At which pressure does the minimum direct gap of ScN (rock salt) reach 1.177 eV, within 0.009 eV? Calculations with r2SCAN in GPAW answer this. Calculations can be run at 0, 5, 10, 15 and 20 GPa only.

First run at 0 GPa: 1.311 eV. Run one, at the limit of the range, gave too high a value, which leaves the settings on one side. Of these, 10 GPa is next and yields 1.225 eV. By a straight line through the last two runs, the target lies near 15.6 GPa. At 15 GPa, the nearest available setting, the result is 1.181 eV. That is close enough to the target, so the search stops here.